Here are 13 crystals of space group Pnma that contain silicon. We want one whose density comes to 15.472 g/cm³, within 0.300 g/cm³. Candidates are calculated one after another with PET-OMat-S in UPET.

The following table lists the known mean atomic mass of each candidate:

```
candidate  mean atomic mass (u)
CoWSi                     90.29
PtSi                     111.58
HfTaSi                   129.17
HfMoSi                   100.84
DyCoSi                    83.17
TiNiSi                    44.88
TiRuSi                    59.01
LaSi                      83.50
HfFeSi                    87.47
VCoSi                     45.99
Pt2Si                    139.41
ZrPtSi                   104.80
ScCoSi                    43.99
```

The choice of candidates draws on a trend seen in crystals of space group Pnma that contain silicon. There, a higher mean atomic mass mostly goes with a higher density. The first candidate is TiRuSi. Its density comes out at 6.727 g/cm³. The result is too low. The next pick is Pt2Si, with a higher mean atomic mass of 139.41 u. It returns 15.434 g/cm³. This crystal is the one the search was looking for.